Screening crystals of three elements for a set value of band gap

The task is to find, among 13 crystals of three elements, one with a band gap of 1.23 eV within 0.10 eV. The band gap is calculated with TASK in GPAW, candidate by candidate. Relaxation of the structures was done earlier, with HSE06. The candidates and their known mean atomic masses are listed below.

```
candidate   structure  mean atomic mass (u)
SnPbTe2           R3m                   145
BaCu2O2      I4_1/amd                    59
SnSeS      I2_12_12_1                    77
CuScO2           R-3m                    35
GePb3Te4          R3m                   151
NaNbO3           P4mm                    33
SrCaO2           R-3m                    40
SnPb5Te6         C2/m                   160
NaAsSe2           R3m                    64
CaTiO3         I4/mcm                    27
Mg2TeS             Cm                    52
YInS2             R3m                    67
NbTlO4           P2/c                    60
```

Earlier results for crystals of three elements show that those with a higher mean atomic mass mostly have a smaller band gap. This guides the choice.

1. GePb3Te4 comes first and gives 1.51 eV.
2. This is too high, so next is a crystal with a higher mean atomic mass: SnPb5Te6, with 160 u. It gives 1.28 eV.

The target of 1.23 eV is met, and the search ends with this crystal.